This search asks which pressure gives Li4GeCO6 (C2) a lattice parameter c of 5.4582 Å, with a tolerance of 0.0200 Å. The answer comes from a series of calculations with PBEsol in the unnamed code. Only 0, 4, 8, 12 and 16 GPa are available as settings for the runs, and any answer must be chosen from among them.

We begin with a first run at 0 GPa, which gives 5.6383 Å.
Because the current value is too high, we need to push it the other way. Here a basic physical fact helps: pressure usually shortens the lattice parameters. Following it, we choose 8 GPa and obtain 5.3500 Å.
The last two runs define a straight line that crosses the target at around 5.0 GPa. At 4 GPa, the closest setting to that, the result is 5.4588 Å.
That result is close enough to the target, 5.4582 Å, and the search ends after three runs.